**Selection of a crystal with a specified phonon-limited resistivity at 300 K from crystals that contain copper**

Among 9 crystals that contain copper, one with a phonon-limited resistivity at 300 K of 13.90 μΩ cm, within 0.90 μΩ cm, was sought. The phonon-limited resistivity at 300 K was calculated for one candidate at a time with the unnamed plane-wave code at the PBEsol level.

For each candidate, the Drude plasma energy was determined in earlier calculations. These values are listed in the following table.

| candidate | structure | Drude plasma energy (eV) |
|---|---|---|
| CuAu3 | Cu3Au type | 6.89 |
| Ta2AlCu | P4/mmm | 4.89 |
| TiCu2 | P6/mmm | 5.14 |
| ZrCu2Si2 | I4/mmm | 3.11 |
| AlCuRu2 | Pmm2 | 4.88 |
| Zr2CuSb3 | P-4m2 | 3.51 |
| Li3Cu | Cu3Au type | 6.13 |
| CuPtIrRu | P3m1 | 6.27 |
| AlCu2Ag | P4mm | 8.16 |

In earlier results for crystals that contain copper, candidates with a higher Drude plasma energy mostly showed a lower phonon-limited resistivity at 300 K. The search is directed accordingly.

1. The calculations began with Ta2AlCu, whose phonon-limited resistivity at 300 K came out as 27.65 μΩ cm.
2. A result above the target was obtained, so CuAu3 was selected, having a higher Drude plasma energy of 6.89 eV. The calculation gave 4.76 μΩ cm.
3. A linear estimate from the last two results placed the target at a Drude plasma energy of about 6.09 eV. The nearest candidate left was Li3Cu (6.13 eV), which gave 13.87 μΩ cm.

The target of 13.90 μΩ cm is thus met within the tolerance, and the search is concluded after three runs.